The aim of this search is the strain along [100] under uniaxial stress that brings the uniaxial stress of AlAgSe2 (I-42d) to 0.72 GPa within 0.07 GPa. All runs use r2SCAN in the unnamed plane-wave code. My runs are restricted to -2, -1, +1 and +2 %.

At -2 % I get -0.69 GPa. The value so far was too low. Since more stretching needs more tensile stress, I moved to -1 %, on the side this points to, and obtained -0.35 GPa. Drawing a straight line through the last two results, I estimate the target at roughly +2.1 %. I ran the closest available setting, +2 %, and got 0.74 GPa. This result lies within the tolerance, and I ended the search at this point.